A crystal with the chosen density of states near the Fermi level among crystals of space group Cm that contain carbon

Among 16 crystals of space group Cm that contain carbon, which one reaches a density of states near the Fermi level of 0.30 states/eV per atom, to within 0.02 states/eV per atom? Candidates are calculated one by one with PBE in CP2K.

The mean atomic mass of each candidate is already known and is listed below.

```
candidate	mean atomic mass (u)
SrTaNb2C6	53
Hf2TaVC2	102
Bi2TeC	139
Si2Ge2SnC	55
Bi2SeC	127
VW3CN3	82
Si2GeC	35
Si3Ge5C2	47
Si3SnPbC3	56
TaNbC2	74
SiSnC8	24
Si3Pb5C2	114
Ta2NbMoC4	75
NbW3CN3	87
Si3GeSnC3	39
Si5SnC2	35
```

For crystals of space group Cm that contain carbon, earlier results suggest that a higher mean atomic mass mostly goes with a higher density of states near the Fermi level, and the choice of candidates follows this.

Starting with TaNbC2, the density of states near the Fermi level is 0.81 states/eV per atom. The result is above the target. I turn to a crystal with a lower mean atomic mass, SiSnC8 (24 u), which gives 0.05 states/eV per atom. A linear estimate from the last two results gives a mean atomic mass of about 40 u. The closest remaining candidate is Si3GeSnC3 (39 u). Its result is 0.03 states/eV per atom. The result for Si3GeSnC3 goes against the guide, so mean atomic mass cannot be the only factor. The search continues from here. Since the value is too low, a higher mean atomic mass is needed. Si3SnPbC3 has 56 u and gives 0.28 states/eV per atom. This is the crystal that was looked for, so the search ends here.